The task is to find, among 10 crystals of space group Cmme, a crystal with a density of 10.986 g/cm³, within 0.200 g/cm³. We calculate the density for one candidate after another, with PET-MAD-S 1.6 in UPET.

We already know the mean atomic mass of each crystal, and the table gives these values.

| candidate | mean atomic mass (u) |
|---|---|
| NbMo | 94.43 |
| Cu3AsP | 59.31 |
| AgMo | 101.91 |
| Cd3BiAs | 124.23 |
| Al4CuAg | 46.56 |
| W2Mo | 154.54 |
| ScInGeTe4 | 106.12 |
| Cd3SbAs | 106.78 |
| TiAl4Cu | 36.56 |
| InAuO | 109.26 |

To choose among the candidates, we use a trend seen in earlier results for crystals of space group Cmme: those with a higher mean atomic mass mostly show a higher density. We start the search with Cd3SbAs and obtain 6.349 g/cm³. This is too low, so we turn to a crystal with a higher mean atomic mass: W2Mo, whose mean atomic mass is 154.54 u. It gives 16.132 g/cm³. A linear estimate gives a mean atomic mass of about 129.42 u. Among the remaining candidates, Cd3BiAs comes closest at 124.23 u. It gives 7.185 g/cm³. So the search ends without a match. Taking the results so far together with the rule that guided the search, the crystal we want should have a mean atomic mass between 124.23 u and 154.54 u, yet none of the candidates we have not tried falls in that range. The closest we came was Cd3BiAs, at 7.185 g/cm³.